# Tuning the mean nearest-neighbour distance of Na3LiS4 (P-6m2) by thickness of a film with (11-20) faces

The thickness of a film with (11-20) faces is varied until the calculated mean nearest-neighbour distance of Na3LiS4 (P-6m2) comes within 0.002 Å of 2.408 Å. All runs use PBEsol in GPAW. Results may be obtained at 4.3, 6.5, 8.6 and 10.8 Å, but not at intermediate or other settings.

The search begins at 6.5 Å, where the result is 2.401 Å.
The value lies below the target. To establish the direction, a second run is made at 4.3 Å, with the result 2.377 Å.
Since the last step went in the wrong direction, the setting is moved to the other side, to 10.8 Å, giving 2.421 Å.
With the target bracketed by the runs at 6.5 Å and 10.8 Å, the next run is placed at 8.6 Å, giving 2.409 Å.
As this is within the tolerance of the target value, no further runs were made. The search required four runs.